Search among 11 crystals of space group P-3m1 for an elastic constant C44 of 39.7 GPa, within 2.0 GPa. Method: PET-OMat-S in UPET, one candidate per run.

The table below lists the volume per atom of every candidate, taken from earlier calculations.

```
candidate	volume per atom (Å³)
CaMg2Bi2	30.86
BaCaLi2Sb2	28.22
MgHfAg2Se4	25.43
Ta4V6SiPb	15.68
YIn2N3	13.59
Hf3Ti3Al6C10	11.40
Ga3Fe3Co4Ni2	11.80
LiCrTe2	23.32
Co2NiCu3	11.34
InFe2Rh3	14.75
Mn3In2Co6Sb	13.36
```

Guide for the choice: in earlier results on crystals of space group P-3m1, those with a larger volume per atom mostly had a lower elastic constant C44.

Starting with InFe2Rh3, the calculation gives 58.2 GPa. A candidate with a larger volume per atom should bring the value down. The next one is Ta4V6SiPb, whose volume per atom is 15.68 Å³, and it gives 71.3 GPa. Ta4V6SiPb moves the value away from the target. The rule of thumb fails here, and volume per atom is not the only factor. The search continues. A candidate with a larger volume per atom should bring the value down. The next one is LiCrTe2, whose volume per atom is 23.32 Å³, and it gives 40.3 GPa. This crystal is the one sought. Search complete.